For MoC (WC type), the strain along [0001] under uniaxial stress giving a maximum zone-centre phonon frequency without LO shift of 502 cm⁻¹ within 1 cm⁻¹ is located with MACE-MPA-0 calculations in MACE 0.3.16. Runs are restricted to -1, -0.5, 0, +0.5 and +1 %, and no other settings can be used.

A first run is made at +0.5 %, giving 504 cm⁻¹. Too high. A second run at -0.5 % is needed to establish the direction and gives 508 cm⁻¹.

The linear estimate based on the last two runs is +1.00 %. Taking the nearest available setting, +1 %, yields 501 cm⁻¹. The target is met at +1 % with 501 cm⁻¹. In all, three runs were made.